Which of these 10 point defects in crystals that contain germanium has a maximum gap near the Fermi level of 0.65 eV, within 0.10 eV? To find out, we calculate the maximum gap near the Fermi level candidate by candidate, with r2SCAN in VASP. From earlier calculations, the distance to the site's neighbours of each candidate is already known. The values are listed below.

```
candidate   crystal structure                                                               defect  mean distance to neighbours (Å)
Si5Ge2C                   I-4                                           As-doped, cell of 32 atoms                           2.3913
Zn2GeSnO6                  R3                                           In-doped, cell of 40 atoms                           2.0808
ZnGeO3                    R3c                                           Ga-doped, cell of 40 atoms                           1.9471
Si5Ge3                     Pm                                            P-doped, cell of 32 atoms                           2.3627
Si7Ge                   P-42m  Ga-doped, +2.4% biaxial strain in the (001) plane, cell of 32 atoms                           2.4207
Zn4Si3GeN8                P-4                                            B-doped, cell of 32 atoms                           1.6483
Hf2SiGeO8                 I-4                                           Ta-doped, cell of 24 atoms                           2.1684
Al4GeO8                  C2/m                                           Sn-doped, cell of 26 atoms                           2.1635
SiGe                     C2/m                                                             8.33% Sb                           2.5961
Si2Ge3SnN8                 Pm                                           In-doped, cell of 28 atoms                           2.0279
```

For point defects in crystals that contain germanium, earlier results suggest a simple trend: the distance to the site's neighbours and the maximum gap near the Fermi level tend to move in opposite directions, so a larger distance to the site's neighbours mostly means a smaller maximum gap near the Fermi level. We let this trend guide the search.

The first candidate is In-doped Si2Ge3SnN8, and its maximum gap near the Fermi level comes out as 2.17 eV. The result is above the target. We therefore choose a candidate with a larger distance to the site's neighbours, namely As-doped Si5Ge2C at 2.3913 Å, and obtain 0.46 eV. From a linear estimate based on the last two runs, the target should lie at a distance to the site's neighbours near 2.3509 Å. The closest candidate left is P-doped Si5Ge3, with 2.3627 Å. Its result is 0.71 eV. This crystal is the one we were looking for, so the search ends here.